Which of the crystals that contain lead has the wanted formation energy?

Which crystal has a formation energy of 0.24 eV/atom, within 0.05 eV/atom? There are 9 crystals that contain lead to choose from. We calculate the formation energy for one at a time, with rVV10 in the unnamed code. The table lists the mean nearest-neighbour distance for each candidate. These values come from earlier calculations.

```
candidate          mean nearest-neighbour distance (Å)
ZnSi4PbN2 (P-6m2)                                2.288
SrPbPBr (Pmm2)                                   2.848
SrPbPI (Pmm2)                                    2.909
BaPbNCl (Pmm2)                                   2.652
SrPbPCl (Pmm2)                                   2.776
ZnGe4PbN2 (P-6m2)                                2.434
Ti4ZnPbN2 (P-6m2)                                2.319
BaPbPCl (Pmm2)                                   2.977
BaPbAsCl (Pmm2)                                  3.034
```

What do earlier results tell us? For crystals that contain lead, the formation energy is mostly lower when the mean nearest-neighbour distance is larger. We pick candidates with this in mind.

1. First we calculate SrPbPI. This gives −0.73 eV/atom.
2. The result lies below the target. So we turn to Ti4ZnPbN2, which has a smaller mean nearest-neighbour distance of 2.319 Å. Its value is −0.94 eV/atom.
3. For Ti4ZnPbN2 the value moved the wrong way. The rule of thumb fails here. The mean nearest-neighbour distance alone does not decide the result. We continue. We are too low. A crystal with a smaller mean nearest-neighbour distance should help. ZnSi4PbN2 has 2.288 Å and gives 0.22 eV/atom.

This crystal is the one we were looking for.